The question addressed was which of 12 films with (11-20) faces would have an electron affinity of 3.96 eV with a tolerance of 0.05 eV. Calculations with SCAN in GPAW 26.7.0 were performed on one candidate at a time. The atomic positions and cell shapes were taken from an earlier relaxation with PBE.

The table below gives the band gap of every candidate, as known from previous calculations.

| candidate | crystal structure | film | band gap (eV) |
|---|---|---|---|
| GeSn2C(11-20) | P3m1 | 7.9 Å | 0.4 |
| AlGa2AsP2(11-20) | P3m1 | 4.0 Å | 2.2 |
| Al3As2P(11-20) | P3m1 | 8.0 Å | 1.5 |
| AlGa2As2P(11-20) | P3m1 | 8.0 Å | 1.4 |
| CaCuP(11-20) | P6_3/mmc | 6.1 Å | 0.7 |
| TaGaC2(11-20) | R3m | 8.6 Å | 0.8 |
| AlGa2As3(11-20) | P3m1 | 8.1 Å | 1.3 |
| CuInS2(11-20) | P3m1 | 5.9 Å | 0.6 |
| Si3Sn(11-20) | P3m1 | 4.1 Å, H-capped | 2.9 |
| Hg2TeSe(11-20) | P3m1 | 4.6 Å | 1.6 |
| GaAlP2(11-20) | P3m1 | 7.8 Å | 2.1 |
| SiGe3(11-20) | P3m1 | 6.0 Å, H-capped | 2.1 |

For films with (11-20) faces, previous results indicated that the band gap and the electron affinity mostly moved in opposite directions, those with a larger band gap having a smaller electron affinity. This informed the selection.

GaAlP2(11-20) was calculated first, and its electron affinity was found to be 3.90 eV.

Being too low, the result led to the choice of Hg2TeSe(11-20), a crystal with a smaller band gap of 1.6 eV, which yielded 3.93 eV.

With this result the search was complete, as the crystal met the target.